## The effective electron mass of crystals that contain selenium and the search for a target value

Which of 10 crystals that contain selenium has an effective electron mass of 0.527 mₑ, within 0.020 mₑ? To answer this, we run optB88-vdW calculations in SIESTA, one candidate at a time. Before these calculations, we relax the crystal structures with r2SCAN+D3(BJ). Earlier calculations supply the minimum direct gap for all candidates, and I list them here.

```
candidate   structure  minimum direct gap (eV)
GaInSe2          P3m1                      0.5
HfSeS            C2/m                      0.9
HfSnSe2S2        P3m1                      1.3
ScAsTeSe2         R3m                      0.4
In3Se2S            Cm                      0.5
BiAsTeSe2         R3m                      0.6
HfSeS          P2_1/m                      0.9
Pt2Sn2SeS7         Cm                      1.4
ZrSnSe2S2        P3m1                      1.3
GaIn3Se3S        P3m1                      0.5
```

The choice follows a trend from earlier results. In crystals that contain selenium, the effective electron mass is mostly larger when the minimum direct gap is larger. The search opens with HfSnSe2S2, which gives 0.413 mₑ. Because the result is too low, we move to a larger minimum direct gap and choose Pt2Sn2SeS7 (1.4 eV). Its result is 0.518 mₑ. The result falls within the tolerance, so this is the crystal the search is after.